## Which of the crystals that contain gallium has the wanted Debye temperature?

We look for a Debye temperature of 350 K, to within 20 K, among 11 crystals that contain gallium, calculating the candidates one by one with PBEsol in the unnamed code.

Before starting, we gather the mean nearest-neighbour distances of the candidates from earlier calculations, as shown in the table below.

```
candidate   structure  mean nearest-neighbour distance (Å)
ScGaAu         P6_3mc                                 2.67
Al3Ga2As5         R3m                                 2.45
Al2Ga2SbP3       Amm2                                 2.40
V2GaC             R3m                                 2.17
LaGa3Pt          I4mm                                 2.62
AlGa3InSb5        R3m                                 2.66
AlGa2AsP2        P3m1                                 2.37
YGa4N5           C2/m                                 2.06
Zn2GaPN4          I-4                                 1.79
NaGaS2          I-42d                                 2.40
GaInF6            R-3                                 1.92
```

Among crystals that contain gallium, a larger mean nearest-neighbour distance has mostly gone together with a lower Debye temperature in earlier results. This helps us decide which candidate to try.

LaGa3Pt goes first, with a Debye temperature of 253 K.

Too low, so we move to a smaller mean nearest-neighbour distance and try Al3Ga2As5 (2.45 Å). Its result is 359 K.

This crystal meets the target of 350 K within the tolerance, which ends the search after two runs.